This section determines the pressure for which Ti2AlMoC2 (P6_3mc) has a lattice parameter c of 18.5386 Å, with a tolerance of 0.0200 Å. The calculations were done with SIESTA 5.4.2 at the PBE level. Calculations are available only at the following settings: 0, 2.5, 5 and 7.5 GPa.

At 2.5 GPa, the calculated value is 18.5080 Å. Given that the present value is too low and that pressure usually shortens the lattice parameters, the appropriate next setting is 0 GPa. It gives 18.5929 Å. No setting satisfies the tolerance. The neighbouring settings 0 GPa and 2.5 GPa bracket the target of 18.5386 Å, and of these 2.5 GPa comes closest, with 18.5080 Å. Interpolating linearly between them places 18.5386 Å at about 1.6 GPa.